The aim here is a Fermi velocity of 7.025 ×10⁵ m/s for LuSi2 (P6/mmm), accurate to 0.020 ×10⁵ m/s, and the setting to vary is the biaxial strain in the (0001) plane. All runs use PBE+D3 in Quantum ESPRESSO 7.5. We should keep in mind that runs can only be made at the following settings: 0, +0.5, +1 and +1.5 %.

The first run, at 0 %, gives 6.923 ×10⁵ m/s. The first run used a setting at one end of the available range, and its value came out too low. Only settings on one side remain, so the next run uses +1 %. It gives 7.085 ×10⁵ m/s.

A linear estimate from the last two runs puts the target at roughly +0.63 %. The nearest setting is +0.5 %, which gives 6.990 ×10⁵ m/s. Here the search ends without a match. The settings +0.5 % and +1 % are neighbours, and the target of 7.025 ×10⁵ m/s falls between their results, but neither result lies within the tolerance. The closer of the two is +0.5 %, at 6.990 ×10⁵ m/s. A straight line between the two results would reach the target at about +0.68 %.